Finding the pressure that gives Zr2HfO6 (I4/mmm) the density we want

We want the pressure at which the density of Zr2HfO6 (I4/mmm) reaches 7.825 g/cm³, within 0.009 g/cm³, and we find it with vdW-DF-cx calculations in SIESTA. The runs are limited to 0, 1.5, 3, 4.5 and 6 GPa, and nothing in between.

We start at 4.5 GPa and get 7.863 g/cm³.

Right now we are too high. Here the physics helps: pressure raises the density. That points us to 3 GPa, which gives 7.821 g/cm³.

We now hit 7.825 g/cm³ within the tolerance, which finishes the search after two runs.